Problem: at which biaxial strain in the (001) plane does the mean nearest-neighbour distance of NaVMnF6 (P4_2nm) reach 2.0062 Å, to within 0.0005 Å? This is answered by calculations with PBEsol in GPAW 26.7.0. Restrict the search to -0.5, 0, +0.5 and +1 %, since these are the only settings at which runs can be carried out.

The first run, at 0 %, gives 1.9999 Å. The current result is too low. Given that stretching a crystal usually moves its atoms apart, +0.5 % is the sensible next choice, and it yields 2.0030 Å. A straight line through the last two runs reaches the target at about +1.02 %. The nearest available setting is +1 %, which gives 2.0065 Å. This is within the tolerance of the target, so the search ends here.

Below is a summary of every run, listed in the order in which it was done.

| strain (%) | mean nearest-neighbour distance (Å) |
|---|---|
| 0 | 1.9999 |
| 0.5 | 2.0030 |
| 1 | 2.0065 |